Runs with PBEsol in SIESTA are used to locate the share of Hg replaced by Zn at which the mean nearest-neighbour distance of Cd3Hg2Te4Se (I-4m2) equals 2.75 Å, within 0.01 Å. Available settings for the runs: 0, 25, 50, 75 and 100 %. No other values can be run.

At 50 % the first run gives 2.67 Å. Below target. To find the direction, a second run at 25 %: 2.71 Å. Not yet far enough. Continuing in the same direction to 0 % gives 2.75 Å. The target was 2.75 Å, and this result is within tolerance. Done.